Calculations with PBE in the unnamed code are made, candidate by candidate, to find which of 12 crystals that contain potassium reaches a formation energy of −3.20 eV/atom within 0.08 eV/atom.

For each candidate, the volume per atom has been obtained in earlier calculations. The values are as follows.

```
candidate	structure	volume per atom (Å³)
KFe2As2	I4/mmm	19.9
K2GeAs2	Ibam	31.9
KBa3Ru2O9	P6_3/mmc	17.0
CsKPtBr3Cl3	R3m	33.3
RbKLu2S4	C2/m	25.9
K4NbSbO6	P3	18.1
KCl	rock salt	32.5
K4MnPtF12	R-3m	16.8
KHf2BiO6	C2/m	18.6
KTlSnF6	P3m1	17.6
KLaZr2O6	P4/mmm	14.3
KBiTe2	R-3m	38.0
```

A trend is known from earlier results for crystals that contain potassium: a larger volume per atom mostly goes with a higher formation energy. It is applied here to guide the choice. The search starts with KCl, which gives −2.00 eV/atom. A smaller volume per atom is sought because the last value is too high. The candidate KFe2As2 (19.9 Å³) is taken and gives −0.29 eV/atom. Contrary to the rule of thumb, the value for KFe2As2 lies further from the target. The volume per atom is therefore not the only factor, and the search goes on. With the result too high, KLaZr2O6 is calculated next, as its volume per atom of 14.3 Å³ is smaller. The value obtained is −3.18 eV/atom. The target of −3.20 eV/atom is met, so this is the crystal that was looked for.